# Gap between filled and empty levels as a criterion for choosing among phosphorus-doped crystals

For 13 phosphorus-doped crystals, the gap between filled and empty levels is not yet known. The crystal that reaches 0.289 eV, within 0.060 eV, is located by calculating the candidates successively with r2SCAN in the unnamed plane-wave code. Earlier calculations provide the change in volume per atom for every candidate. These values are given in the following table.

\begin{tabular}{lrrr}
\hline
candidate & crystal structure & defect & change in volume (\%) \\
\hline
ZnGaNO & Pca2\_1 & P-doped, cell of 32 atoms & 3.908 \\
Ga6In2Sb3As5 & P3m1 & P-doped, cell of 48 atoms & -0.466 \\
Sr3Al2O6 & I4/mmm & P-doped, cell of 44 atoms & 4.271 \\
Ga2Ag2TeS3 & C2 & P-doped, cell of 32 atoms & -0.053 \\
Si6Ge3Sn & Imm2 & P-doped, cell of 30 atoms & -0.709 \\
SnO2 & I4\_1/amd & P-doped, cell of 30 atoms & 3.976 \\
Al2In2Sb3As & Pm & P-doped, cell of 32 atoms & -0.648 \\
In2SeS2 & I4\_1md & P-doped, cell of 40 atoms & 0.961 \\
Zn3N2 & Ia-3 & P-doped, cell of 40 atoms & 3.416 \\
KAuS & Cmcm & P-doped, cell of 24 atoms & 0.617 \\
MgGeN2 & Pna2\_1 & P-doped, cell of 32 atoms & 4.349 \\
Sr3V2O8 & R-3m & P-doped, cell of 52 atoms & 3.841 \\
Cd5Hg2Te6Se & Imm2 & P-doped, cell of 28 atoms & -2.556 \\
\hline
\end{tabular}

Earlier results for phosphorus-doped crystals show that those with a larger change in volume per atom mostly have a larger gap between filled and empty levels. This guides the choice of candidates.

P-doped KAuS is calculated first and gives 0.686 eV. This is too high, so a crystal with a smaller change in volume per atom is taken next: P-doped Al2In2Sb3As, whose change in volume per atom is -0.648 %. It gives 0.512 eV. A straight line through the preceding two results points to a change in volume per atom of about -2.269 %. The candidate nearest this value is P-doped Cd5Hg2Te6Se (-2.556 %), for which 0.000 eV is obtained. Drawing a straight line through the last two points, one expects the target at a change in volume per atom of roughly -1.479 %. P-doped Si6Ge3Sn, with -0.709 %, lies nearest to this and yields 0.000 eV. The search ends without a match. From the results so far and the rule that guided the search, the wanted crystal should have a change in volume per atom between -0.709 % and -0.648 %. None of the untried candidates falls in that range. The closest result was that of P-doped Al2In2Sb3As, at 0.512 eV.